### Candidates from crystals that contain aluminium for a required minimum direct gap

Candidates: 13 crystals that contain aluminium. Wanted: a minimum direct gap of 2.049 eV, allowing 0.100 eV. Each is calculated in turn with HSEsol in VASP. Before these runs the structures were relaxed with a different method, PBE. Before starting, the mean atomic mass of each crystal is available, as follows.

```
candidate  structure  mean atomic mass (u)
AlF3       ReO3 type                 20.99
YAlGa2N4          Pm                 38.92
Al2AsP          P3m1                 39.96
Sc2AlInN4       Cmmm                 35.97
AlSb        wurtzite                 74.37
AlGa2N3         P3m1                 34.74
AlCuS2         I-42d                 38.66
Al4C3           R-3m                 20.57
Al4SbAsP2         Pm                 45.82
Al2SbAs        P-4m2                 62.66
AlInO3           R32                 37.96
Al5AsP4          R3m                 33.37
Al4As3P         Amm2                 45.46
```

Guide for the search: among crystals that contain aluminium, the mean atomic mass and the minimum direct gap have mostly moved in opposite directions in earlier results, a higher mean atomic mass going with a smaller minimum direct gap.

Run 1: Al2AsP, with a minimum direct gap of 2.585 eV.

Since the last result is too high, tried Al4As3P (a higher mean atomic mass, 45.46 u) and got 2.058 eV.

This is the crystal sought (target 2.049 eV). Search stopped after two runs.